A search of crystals that contain carbon for a given minimum direct gap

Goal: a minimum direct gap of 5.3 eV, within 0.2 eV, among 12 crystals that contain carbon. Candidates are run singly with PBE0 in VASP. Before the calculations, each structure was relaxed with PBEsol.

Known mean atomic mass for all candidates is listed below.

| candidate | mean atomic mass (u) |
|---|---|
| SiC (P3m1) | 20.05 |
| TiSi3C4 (P-4m2) | 22.52 |
| SnC (zinc blende) | 65.36 |
| TiSi2C3 (P3m1) | 23.34 |
| NaCNO (R3m) | 16.25 |
| Sc2CS (P3m1) | 33.50 |
| SnC (wurtzite) | 65.36 |
| SiCO4 (F-43m) | 17.35 |
| LiC (Immm) | 9.48 |
| TiSiC2 (R3m) | 24.99 |
| Si3C5 (P-43m) | 18.04 |
| SiC (zinc blende) | 20.05 |

For crystals that contain carbon, earlier results link a higher mean atomic mass to a smaller minimum direct gap in most cases. This trend guides which candidate comes next.

Candidate one, TiSi3C4, yields 2.9 eV. To raise the value, LiC (mean atomic mass 9.48 u, so lower) is tried: 5.3 eV. With this result inside the tolerance, this crystal is the answer. The search ends.